At which pressure does the volume per atom of SrHfBi2Sb4 (P4/mmm) come to 26.01 Å³? The tolerance is 0.08 Å³. To answer this, I ran PBEsol calculations in VASP. Results can be computed for 0, 1, 2, 3 and 4 GPa, but not for any other setting.

The first calculation is at 0 GPa. The result is 27.17 Å³. So far the result is too high. Since pressure lowers the volume per atom, the next setting should be 1 GPa. The run with 1 GPa gives 26.74 Å³. A straight line through the last two runs reaches the target at about 2.7 GPa. The nearest available setting is 3 GPa. It gives 25.99 Å³. This value is close enough to 26.01 Å³. No further runs are needed.